This part of the data set asks which of 12 crystals that contain hafnium has a formation energy of -0.5818 eV/atom, within 0.0500 eV/atom. The formation energy is calculated for one candidate at a time with PET-OMAD-S in UPET.

Earlier calculations give the mean nearest-neighbour distance for every candidate, as shown in the following table.

\begin{tabular}{lr}
\hline
candidate & mean nearest-neighbour distance (Å) \\
\hline
Hf5Ti5Nb2 (Pc) & 2.7540 \\
Zr2HfTaSi4 (Pmmm) & 2.6623 \\
HfTiC2 (P4/mmm) & 2.2313 \\
Lu2HfB6 (R-3m) & 2.0564 \\
Hf5N4 (R-3m) & 2.2345 \\
HfTaWC3 (P3m1) & 2.2114 \\
Hf3NbN4 (C2/m) & 2.2109 \\
HfTi2B6 (R-3m) & 1.9725 \\
HfTaSi (P4/nmm) & 2.7059 \\
HfV3Si8 (Amm2) & 2.4560 \\
HfGaAu (P-6m2) & 2.6495 \\
ZrHf4NbC2N4 (Amm2) & 2.2395 \\
\hline
\end{tabular}

Among crystals that contain hafnium, earlier results suggest that a larger mean nearest-neighbour distance mostly goes with a higher formation energy. The search uses this to choose the next candidate.

The search starts with Hf3NbN4, whose formation energy turns out to be -1.7646 eV/atom. The last result is too low, so a crystal with a larger mean nearest-neighbour distance is next: Hf5Ti5Nb2, whose mean nearest-neighbour distance is 2.7540 Å. It gives 0.0719 eV/atom. A linear estimate from the last two results places the target near a mean nearest-neighbour distance of 2.5607 Å. The closest remaining candidate is HfGaAu, at 2.6495 Å. It gives -0.5736 eV/atom. It matches the target of -0.5818 eV/atom, so the search ends here.